This search finds the share of F replaced by Cl that gives BiF3 (ReO3 type) a band gap of 2.4 eV, within 0.1 eV. Each run is a GLLB-SC calculation in GPAW 26.7.0. Before these calculations, all structures had been relaxed with r2SCAN. Only the settings 0, 33.3, 66.7, 83.3 and 100 % can be computed.

Run one, at 66.7 %: 2.8 eV. One run cannot show the direction for a value above the target. A run at 83.3 % is added and gives 2.7 eV. The direction was right, the step too small. At 100 %, further along, the value is 2.4 eV. That result meets the target of 2.4 eV within the tolerance. The search stops after three runs.